Controlling the transverse speed of sound of GaAlN2 (P4/mmm) by strain along [110] under uniaxial stress

The question is at which strain along [110] under uniaxial stress the transverse speed of sound of GaAlN2 (P4/mmm) reaches 5.617 km/s, within 0.004 km/s. Calculations with PBEsol in Quantum ESPRESSO 7.5 answer it. Calculations are available only at -1.5, -0.75, 0, +0.75 and +1.5 %, so the answer must be chosen from these settings.

In the first run, at +0.75 %, the value obtained is 5.585 km/s.

With the value below the target and no slope available from one run, a second run is made at −0.75 %, giving 5.628 km/s.

Between −0.75 % and +0.75 % the value passes the target, so the search continues at 0 %, which gives 5.608 km/s.

With 5.617 km/s lying between the results for the adjacent settings −0.75 % and 0 %, and neither result within the tolerance, no setting qualifies. The result for 0 %, 5.608 km/s, is the closest. Linear interpolation suggests about −0.34 % as the setting that would reach the target.